The bulk modulus of 8 crystals that contain aluminium is not yet known. One with 226.1 GPa, within 6.0 GPa, is wanted. They are calculated one at a time with PBEsol in the unnamed code. The formation energy of each candidate is known from earlier calculations. The table lists it.

\begin{tabular}{lrr}
\hline
candidate & structure & formation energy (eV/atom) \\
\hline
VAlN2 & P-4m2 & -0.97 \\
AlRu2Mo & P4/mmm & -0.26 \\
Nb2Al3Pt & P6\_3/mmc & -0.69 \\
AlGa3O6 & R3 & -2.21 \\
Al2In2SbP3 & Amm2 & -0.25 \\
Al2CuAgS4 & I-42m & -0.78 \\
ScAl3 & Cu3Au type & -0.48 \\
Al2TeC & R3m & 0.07 \\
\hline
\end{tabular}

For crystals that contain aluminium, earlier results link formation energy and bulk modulus. A higher formation energy usually comes with a lower bulk modulus. The next candidate is chosen on this basis.

The first calculation, for Al2TeC, gives 66.2 GPa. This is below the target. A candidate with a lower formation energy is needed, and VAlN2 (-0.97 eV/atom) is chosen. It gives 177.4 GPa. Since this falls short of the target, the search moves to a lower formation energy. AlGa3O6 has -2.21 eV/atom and gives 225.0 GPa. This crystal is the one sought. No further candidates need checking.